The task was to find the biaxial strain in its plane at which the film height of ZrTi3P2Te4 (single layer) reached 6.312 Å, within 0.010 Å. This was answered with calculations using PET-OMat-S in UPET 0.3.1. The available settings were 0, +1.5, +3 and +4.5 %, and no runs were made at other values.

Starting at +4.5 %, the calculation returned 6.240 Å.

The first result, obtained at the end of the available range, was too low. Only one direction was left to search, and +3 % was tried next. It gave 6.312 Å. This met the requirement, and no further runs were made.